### Identifying, among crystals of space group I4/mmm that contain nitrogen, a crystal with a given volume per atom

The question is which of 14 crystals of space group I4/mmm that contain nitrogen has a volume per atom of 13.1 Å³, within 0.6 Å³. The volume per atom is calculated with PBE in the unnamed plane-wave code, one candidate at a time. The candidates are listed below together with their known mean atomic masses.

| candidate | mean atomic mass (u) |
|---|---|
| Zr2AlN3 | 42 |
| B2N | 12 |
| SiGe2N2 | 40 |
| Zr2Al3N5 | 33 |
| Ta2N | 125 |
| NiN2 | 29 |
| Mg3SnN2 | 37 |
| AlGa2N3 | 35 |
| Y3AlN4 | 44 |
| Hf2N | 124 |
| In2BiN2 | 93 |
| ScAl3N4 | 23 |
| W2N | 127 |
| YAl3N4 | 28 |

Earlier results for crystals of space group I4/mmm that contain nitrogen show that those with a higher mean atomic mass mostly have a larger volume per atom, and this trend guided the choice. The first candidate is ScAl3N4, whose volume per atom comes out as 9.3 Å³. The value being too low, the search turns to Y3AlN4, which has a higher mean atomic mass (44 u). Its calculated value is 13.5 Å³. Its result meets the target of 13.1 Å³ within the tolerance, which identifies it as the crystal sought.